Here the target is a film height of 7.643 Å for Bi2Te3 (single layer), within 0.010 Å, and the quantity we vary is the biaxial strain in its plane. Calculations are done with PET-OMat-S+D3(BJ) in UPET 0.3.1. Keep in mind that calculations are available only at -1, 0, +1 and +2 %, so the answer has to be one of these settings.

The calculation at 0 % comes out at 7.549 Å.

Too low. To learn which direction helps, we make a second run at +2 % and obtain 7.371 Å.

From the last two runs, a linear estimate gives roughly -1.1 %. The closest available choice is -1 %, where we find 7.640 Å.

This is within the tolerance, so the search stops here.

Below, the runs described above are listed in the order in which they were carried out.

```
strain (%),height (Å)
0,7.549
2,7.371
-1,7.640
```